At which biaxial strain in the (001) plane does the density of Si2N2O (Cmc2_1) reach 2.775 g/cm³, within 0.008 g/cm³? We answer this with MACE-MPA-0 calculations in MACE 0.3.16. The search is limited to -3, -2, -1 and 0 %. Runs at other settings are not possible.

Starting at 0 % yields 2.728 g/cm³. The current value is too low, and stretching a crystal usually lowers its density. We therefore try −1 % and get 2.776 g/cm³. This lies within the tolerance of the target. The search took two runs. Exactly 2.775 g/cm³ would need about −0.98 %, by interpolation between runs.